At which strain along [110] under uniaxial stress does the density of HfNbO4 (P-4m2) reach 8.497 g/cm³, within 0.006 g/cm³? We answer this with PBE calculations in VASP. Runs can be performed at -3.6, -2.4, -1.2 and 0 %, but not at any intermediate setting.

A first run at 0 % gives 8.451 g/cm³. Because stretching a crystal usually lowers its density, a value that is too low points toward -2.4 %. That run gives 8.534 g/cm³.

Drawing a straight line through the latest two points puts the target near -1.3 %. At -1.2 %, the closest setting, the result is 8.495 g/cm³. The result falls within the tolerance, and no further runs are needed.